We search 12 crystals of four elements for an elastic constant C44 of 68 GPa, within 2 GPa, calculating one candidate at a time with SevenNet-0 in SevenNet 0.13.0. The table lists the volume per atom of every candidate, taken from earlier calculations.

```json
[
  {"candidate": "TaWCN", "structure": "P3m1", "volume per atom (Å³)": 10.93},
  {"candidate": "Ba2TaSnO6", "structure": "P4/mmm", "volume per atom (Å³)": 14.91},
  {"candidate": "Ba2TaAlO6", "structure": "P4/mmm", "volume per atom (Å³)": 13.23},
  {"candidate": "BaSnO2F2", "structure": "R3m", "volume per atom (Å³)": 15.25},
  {"candidate": "LaTaSi2O8", "structure": "I-4m2", "volume per atom (Å³)": 12.05},
  {"candidate": "Al4NiAgRu2", "structure": "R-3m", "volume per atom (Å³)": 13.81},
  {"candidate": "ZnInNiSb", "structure": "P3m1", "volume per atom (Å³)": 19.64},
  {"candidate": "ScAl2GaSb4", "structure": "P4/mmm", "volume per atom (Å³)": 24.56},
  {"candidate": "ScAl2GaN4", "structure": "P3m1", "volume per atom (Å³)": 11.83},
  {"candidate": "LiSn2BiO6", "structure": "R3", "volume per atom (Å³)": 13.01},
  {"candidate": "Zn2Cd2SeS3", "structure": "R3m", "volume per atom (Å³)": 24.00},
  {"candidate": "Y2ScBiO6", "structure": "R3", "volume per atom (Å³)": 14.70}
]
```

Previous work on crystals of four elements shows that their volumes per atom and elastic constants C44 mostly move in opposite directions, which guides the selection.

We begin with LaTaSi2O8. Its elastic constant C44 comes out as 44 GPa. This is too low, so a crystal with a smaller volume per atom is next: TaWCN, with 10.93 Å³. It gives 67 GPa. That settles the search: this crystal is the one wanted.